This search looks for a density of 6.710 g/cm³, within 0.200 g/cm³, among 16 crystals that contain nickel. Each candidate is calculated in turn with RPBE in SIESTA. We list the candidates together with their known mean atomic masses.

\begin{tabular}{lrr}
\hline
candidate & structure & mean atomic mass (u) \\
\hline
NiPtSi & Amm2 & 94.0 \\
Ni3Sn2S2 & R-3m & 68.2 \\
YNiSb & half-Heusler & 89.8 \\
InNi2Sb & Pmn2\_1 & 88.5 \\
FeCo2Ni & P4/mmm & 58.1 \\
Ni3RuSi8 & Cmmm & 41.8 \\
TiNiCuW & P4mm & 88.5 \\
YNi2B2C & I4/mmm & 40.0 \\
Ni4Si3Ge & Pm & 49.0 \\
Ta3NiSi4 & Pm & 89.2 \\
Ni2SiGe & Pmc2\_1 & 54.5 \\
ZnNiPCl & I-4m2 & 47.6 \\
Co2Ni2Si3Ge & Pm & 49.0 \\
NbNi3 & Cu3Au type & 67.2 \\
Al2Ni & P-3m1 & 37.6 \\
NiAs2Se6 & P-31m & 75.8 \\
\hline
\end{tabular}

The choice of candidates follows a trend in earlier results for crystals that contain nickel. There, a higher mean atomic mass mostly comes with a higher density.

The first candidate is NiPtSi. Its density comes out as 11.485 g/cm³.

The result is too high. We therefore pick a crystal with a lower mean atomic mass: Ni4Si3Ge, at 49.0 u. It gives 6.324 g/cm³.

Fitting a straight line to the last two results gives a mean atomic mass of about 52.4 u. Of the candidates left, Ni2SiGe lies closest with 54.5 u. The calculation returns 6.797 g/cm³.

The search is complete after three runs, as this crystal meets the target within the tolerance.